Which of 13 molybdenum-doped crystals that contain carbon has a change in volume per atom of 0.85 %, within 0.08 %? The change in volume per atom is calculated with r2SCAN in VASP, one candidate at a time.

Previous work has computed the distance to the site's neighbours for each candidate. The table collects these values.

```
candidate  crystal structure                      defect  mean distance to neighbours (Å)
Hf2Ta2CN3              P-6m2  Mo-doped, cell of 32 atoms                           2.3018
TaVC                   P-3m1  Mo-doped, cell of 24 atoms                           2.1131
HfTa2C3               I4/mmm  Mo-doped, cell of 30 atoms                           2.2489
HfTaNbC3                I4mm  Mo-doped, cell of 30 atoms                           2.2728
ZrTa4C5                 R-3m  Mo-doped, cell of 40 atoms                           2.2763
TiNbAlC                P-3m1  Mo-doped, cell of 32 atoms                           2.1157
VC                 rock salt  Mo-doped, cell of 32 atoms                           2.1224
TiTaAlC                P-3m1  Mo-doped, cell of 32 atoms                           2.1155
Nb2VCN2                P-6m2  Mo-doped, cell of 24 atoms                           2.1421
HfTi2CN2               P-3m1  Mo-doped, cell of 24 atoms                           2.2306
HfNbC2                  R-3m  Mo-doped, cell of 28 atoms                           2.2504
V2AlC               P6_3/mmc  Mo-doped, cell of 32 atoms                           2.0897
Hf4CN3                  Cmmm  Mo-doped, cell of 32 atoms                           2.2964
```

Past calculations on molybdenum-doped crystals that contain carbon point to a trend. A larger distance to the site's neighbours mostly comes with a smaller change in volume per atom. This guides the choice of candidates.

We start with Mo-doped HfTa2C3. The calculation gives -1.10 %.

This is below the target. A candidate with a smaller distance to the site's neighbours should help, and Mo-doped TaVC has one, at 2.1131 Å. Its result is 0.79 %.

The result falls within the tolerance. This is the crystal the search set out to find.